## Tuning the minimum direct gap of H3C3S (P2_1/c) by pressure

The question is which pressure brings the minimum direct gap of H3C3S (P2_1/c) to 3.2 eV, within 0.1 eV. Each run uses DD-RSH-CAM in VASP 6.6.1. Structural relaxation used a different method, r2SCAN+D3(BJ). Available settings for runs: 0, 2, 4, 6 and 8 GPa, and none in between.

The search starts at 0 GPa and gets 3.4 eV. The first run used the extreme setting and gave a value that is too high, so only settings on one side remain. The next is 2 GPa, which gives 2.9 eV. Neither 0 GPa nor 2 GPa gives a result within tolerance of the target, 3.2 eV, although the target lies between their results. The nearer one is 0 GPa (3.4 eV). By a straight line between the two, the target would be reached at about 0.8 GPa.